Which pressure brings the maximum zone-centre phonon frequency without LO shift of Ta2HgMo (Heusler) to 177 cm⁻¹, give or take 1 cm⁻¹? The answer comes from PET-OMat-S calculations in UPET. The data set covers 0, 4, 8 and 12 GPa and no intermediate settings.

First, at 12 GPa: 198 cm⁻¹. With the first run at an extreme setting and a result above the target, there is no room to go further out. The search continues with 4 GPa and obtains 185 cm⁻¹. Following a straight line through the last two points, the target should be reached near -0.9 GPa. At 0 GPa, the closest available setting, the result is 177 cm⁻¹. With the target of 177 cm⁻¹ met within the tolerance, the search ends.